Determination of the pressure at which C (P6_3/mmc) attains a specified lattice parameter a

A value of the pressure is sought for which C (P6_3/mmc) has a lattice parameter a of 2.481 Å, within 0.001 Å. The lattice parameter a is calculated with PET-MAD-S 1.6+D3(BJ) using UPET. Only the settings 0, 2, 4, 6 and 8 GPa can be used for runs.

The initial run is carried out at 0 GPa and gives 2.498 Å.

Because pressure usually shortens the lattice parameters, a value that is too high indicates on which side the search should continue. Accordingly, 2 GPa is tried next, and 2.494 Å is obtained.

A straight line through the last two runs reaches the target at about 8.5 GPa. The nearest available setting, 8 GPa, gives 2.482 Å.

Agreement with the target within the tolerance is reached, and the search is closed, three runs having been made.